For AlGe2SbSe5 (P3m1), the biaxial strain in the (0001) plane is varied until the band gap comes within 0.01 eV of 0.40 eV. All runs use vdW-DF-C09 in SIESTA 5.4.2. Structures were relaxed beforehand with rev-vdW-DF2. Runs are available only at -0.8, 0, +0.8 and +1.6 %.

Starting at 0 % gives a value of 0.32 eV.
Too low. A single run cannot show the direction, so -0.8 % is tried next. It gives 0.24 eV.
A straight line through the last two runs reaches the target at about +0.80 %. The nearest available setting is +0.8 %. It gives 0.40 eV.
This lies close enough to the target of 0.40 eV. The search stops after three runs.